The search seeks, among 14 crystals of space group R3m, one with a volume per atom of 22.0 Å³ to within 0.6 Å³, calculating each candidate in turn with r2SCAN in VASP.

The candidates, with their known mean atomic mass:

```
candidate     mean atomic mass (u)
AlInCdO4                        45
GaCdAsSe                        84
SiSnC2                          43
AlAgSeS                         61
Mg2Zn5O7                        35
Al2O3                           20
AgAuSn                         141
Si5Ge4Sn                        55
SnSeS                           77
Cd2BiCl                        117
HfNb4C2N3                       62
Zr3TiZn8                        70
CoNi2Ru2Si10                    44
CuGeAsSe                        73
```

Earlier results for crystals of space group R3m show that those with a higher mean atomic mass mostly have a larger volume per atom, which guides the choice of candidates.

1. Starting with SiSnC2, the result is 13.7 Å³.
2. To raise the result, SnSeS, with a higher mean atomic mass of 77 u, is calculated next: 25.4 Å³.
3. A straight line through the last two results puts the target at a mean atomic mass of about 67 u. Of those left, Zr3TiZn8 comes nearest (70 u) and gives 16.1 Å³.
4. Too low, so the search turns to a higher mean atomic mass, choosing CuGeAsSe (73 u), which gives 21.8 Å³.

The search ends here, as this crystal fulfils the requirement.